## Ionisation energy across sheets that contain aluminium: locating a target value

The candidates are 9 sheets that contain aluminium, and the target is an ionisation energy of 5.5 eV, within 0.1 eV. Calculations with LDA in GPAW treat them one at a time. The crystal structures had been relaxed beforehand with PBEsol.

Earlier calculations provide the band gap of all candidates, as summarized below.

```
candidate  band gap (eV)
Al4P3N               1.1
AlBAs2               1.4
Al2PN                1.0
AlBN2                4.1
AlBSb2               0.6
AlN                  3.6
AlBP2                1.7
Al4PN3               1.7
AlP                  2.2
```

The choice is guided by earlier results for sheets that contain aluminium: in these, a larger band gap mostly comes with a higher ionisation energy.

For Al2PN, the first candidate, the result is 4.8 eV. With the result below the target, the search moves to a larger band gap and takes AlN (3.6 eV), which gives 5.6 eV. This is the crystal that matches 5.5 eV, found after two runs.